### Finding the biaxial strain in the (100) plane that gives SiO2 (Pccn) its wanted mean nearest-neighbour distance

The task: find the biaxial strain in the (100) plane that gives SiO2 (Pccn) a mean nearest-neighbour distance of 1.5890 Å, within 0.0005 Å. We use non-SCC DFTB in DFTB+. Only the settings -0.8, 0, +0.8 and +1.6 % are available for a run, and the search stays within them.

At -0.8 %, the first calculation yields 1.5829 Å. At this point the value is too low. The next run uses 0 %, because stretching a crystal usually moves its atoms apart, and it gives 1.5857 Å. A linear estimate from the last two runs puts the target near +0.94 %. We run the nearest available setting, +0.8 %, and obtain 1.5889 Å. With this value inside the tolerance, no further run is needed.

All runs from the steps above appear in the table below, in the sequence in which they take place.

| strain (%) | mean nearest-neighbour distance (Å) |
|---|---|
| -0.8 | 1.5829 |
| 0 | 1.5857 |
| 0.8 | 1.5889 |